# Finding the share of As replaced by Ge that gives TlBAsP (R3m) a set lattice parameter a

PBEsol calculations in the unnamed plane-wave code are used to find the share of As replaced by Ge at which TlBAsP (R3m) has a lattice parameter a of 3.746 Å, to within 0.003 Å. The available settings are 0, 7.69, 14.29 and 25 %, and no runs can be made at other values.

Run 1 at 7.69 % yields 3.734 Å.

The value is below the target, and the direction is not yet known. Second run at 25 % gives 3.695 Å.

From a linear estimate, the target lies at about 2.4 %. Running the nearest setting, 0 %: 3.746 Å.

That lies close enough to the target of 3.746 Å, and the search stops here after three runs.